For Cd2Hg2Te2SeS (Pmm2), the biaxial strain in the (010) plane is varied until the density is 6.65 g/cm³ within 0.01 g/cm³. All runs use PBE+D4 in CP2K. The available settings are limited to -2.25, -1.5, -0.75 and 0 %.

Starting at 0 % gives 6.60 g/cm³. The value so far is too low. Since stretching a crystal usually lowers its density, the next run uses -1.5 %, which gives 6.69 g/cm³. By a straight line through the last two runs, the target lies near -0.83 %. At -0.75 %, the nearest available setting, the result is 6.65 g/cm³. That is close enough to the target, so the search stops here.